### The change in volume per atom of tin-doped crystals: finding a match to a target

The task: find which of 11 tin-doped crystals reaches a change in volume per atom of 2.9 %, within 0.2 %, calculating one candidate at a time with rev-vdW-DF2 in VASP 6.6.1.

The distance to the site's neighbours of the candidates, taken from earlier calculations, is listed below.

| candidate | crystal structure | defect | mean distance to neighbours (Å) |
|---|---|---|---|
| BiBr3 | C2/m | Sn-doped, cell of 32 atoms | 2.82 |
| Ge2SeS | Pmn2_1 | Sn-doped, cell of 32 atoms | 2.68 |
| GeSb2Te2S2 | R3m | Sn-doped, cell of 28 atoms | 3.01 |
| AgBiSCl2 | Cmcm | Sn-doped, cell of 30 atoms | 3.00 |
| BiI | C2/m | Sn-doped, cell of 24 atoms | 3.00 |
| Sb2Te2Se | R3m | Sn-doped, cell of 35 atoms | 3.05 |
| HfTe2 | CdI2 type | Sn-doped, cell of 27 atoms | 3.01 |
| InSiTe3 | P-31m | Sn-doped, cell of 30 atoms | 3.09 |
| BiSbTe2Se | Cm | Sn-doped, cell of 30 atoms | 3.04 |
| Zr2HfSe6 | P-31m | Sn-doped, cell of 27 atoms | 2.75 |
| CrInCl2O2 | Pmm2 | Sn-doped, cell of 24 atoms | 2.34 |

Among tin-doped crystals, a larger distance to the site's neighbours mostly goes with lower values of change in volume per atom, according to earlier results. The search uses this. The search starts with Sn-doped BiI: −0.8 %. That is too low, so a crystal with a smaller distance to the site's neighbours comes next: Sn-doped Ge2SeS, with 2.68 Å. It gives 1.2 %. Through the last two results, a straight line meets the target near a distance to the site's neighbours of 2.41 Å. Sn-doped CrInCl2O2, with 2.34 Å, is closest of those left and gives 5.2 %. After three runs, the search ends without a match. The distance to the site's neighbours sought lies between 2.34 Å and 2.68 Å, and none of the remaining candidates has a value there. The nearest was Sn-doped Ge2SeS's, at 1.2 %.